The strain along [010] under uniaxial stress that brings the volume per atom of Al3GaP4 (Cm) to 20.65 Å³ ± 0.02 Å³ is sought, using PBEsol in VASP 6.6.1. The available settings are limited to 0, +1.2, +2.4 and +3.6 %. No other values can be run.

At 0 %, the result is 20.38 Å³. The current value is too low, and stretching a crystal usually gives it more volume. The search therefore moves to +1.2 %. The result there is 20.50 Å³. The last two runs, joined by a straight line, meet the target at roughly +2.7 %. The next run is at +2.4 %: 20.61 Å³. The step moved toward the target but fell short, so +3.6 % is next: 20.72 Å³. Look at +2.4 % and +3.6 %. No other setting lies between them. The target of 20.65 Å³ falls between their results. But both results miss the tolerance. So the search ends with +2.4 % as the closest, at 20.61 Å³. Drawing a straight line between the two results gives about +2.8 %.